For InAs (wurtzite), the biaxial strain in the (11-20) plane is to be found at which the in-plane stress comes to −0.845 GPa ± 0.090 GPa. Each setting is calculated with PET-OMat-S in UPET. The possible settings for a run are limited to -1, -0.5, +0.5 and +1 %, so the answer has to be found among these values.

Starting at +1 %, the result is 0.947 GPa. Because more stretching needs more tensile stress, a result that is too high tells us which side to search next. The protocol takes −0.5 % and obtains −0.443 GPa.

Assuming a straight-line dependence through the last two runs, the target would be met at about −0.93 %. At −1 %, the nearest available setting, the result is −0.908 GPa. The result lies close enough to the target of −0.845 GPa, and the search stops after three runs.